# Selecting one of the crystals of three elements by its formation energy

The aim is to find, among 13 crystals of three elements, a crystal whose formation energy is -0.3826 eV/atom within 0.0700 eV/atom. Each candidate is calculated in turn with SevenNet-l3i5 in SevenNet 0.13.0. We list the mean nearest-neighbour distance of the candidates in the table below. The values are taken from earlier calculations.

```
candidate          mean nearest-neighbour distance (Å)
Zn2SeS (Pmn2_1)                                 2.3930
ScAlN2 (R-3m)                                   2.1278
Li2TiTa (Pmm2)                                  2.7509
W3Si5Ge (Fmm2)                                  2.6258
CuAgCl2 (P4/mmm)                                2.6975
Bi2SbAs3 (Cm)                                   2.7103
Sc3AlN4 (R-3m)                                  2.1910
CrCo2Si (Heusler)                               2.4400
Sr2RuO4 (I4/mmm)                                2.1355
Fe3Co2Ni (P4/mmm)                               2.4532
ScIn3N4 (P3m1)                                  2.1546
LaZn2Al2 (P-3m1)                                2.6496
CdPbS2 (R3m)                                    2.6497
```

We rely on a trend found in earlier results for crystals of three elements. A larger mean nearest-neighbour distance there mostly comes with a higher formation energy. This trend informs which candidate to try.

The search starts with LaZn2Al2, which gives -0.1841 eV/atom. The value lies above the target. The next choice is W3Si5Ge, with a smaller mean nearest-neighbour distance of 2.6258 Å. It gives -0.2849 eV/atom. Too high a result calls for a smaller mean nearest-neighbour distance. The candidate Fe3Co2Ni, at 2.4532 Å, gives -0.1167 eV/atom. The rule of thumb fails for Fe3Co2Ni, whose result moved away from the target. The mean nearest-neighbour distance does not account for everything. Since the value is too high, Zn2SeS is taken next for its smaller mean nearest-neighbour distance of 2.3930 Å. The result is -0.7495 eV/atom. A linear estimate from the last two results places the target near a mean nearest-neighbour distance of 2.4279 Å. The closest remaining candidate is CrCo2Si, at 2.4400 Å, which gives -0.3538 eV/atom. The result agrees with the target of -0.3826 eV/atom within the tolerance. This crystal is the one looked for.